Candidates: 10 crystals of two elements. The band gap of each is calculated in turn with HSE03 in the unnamed code until one reaches 7.33 eV within 0.20 eV. The crystal structures were relaxed beforehand with a different method, PBEsol. The candidates and their known mean atomic mass values are as follows.

| candidate | mean atomic mass (u) |
|---|---|
| GaAs (zinc blende) | 72.3 |
| HfS2 (Pca2_1) | 80.9 |
| MnS (rock salt) | 43.5 |
| TiO2 (P6_222) | 26.6 |
| InAu3 (Pmmn) | 176.4 |
| Sc2O3 (C2/m) | 27.6 |
| SiO2 (rutile) | 20.0 |
| NiO (R-3m) | 37.3 |
| Co3Se4 (C2/m) | 70.4 |
| Ta2O5 (Cmmm) | 63.1 |

Earlier results for crystals of two elements show that a higher mean atomic mass mostly goes with a smaller band gap. This guides the choice among crystals of two elements.

The search starts with Ta2O5, which gives 3.39 eV. Since the value falls short of the target, SiO2 is chosen next for its lower mean atomic mass of 20.0 u. Result: 7.22 eV. This crystal meets the target of 7.33 eV within tolerance. The search ends after two runs.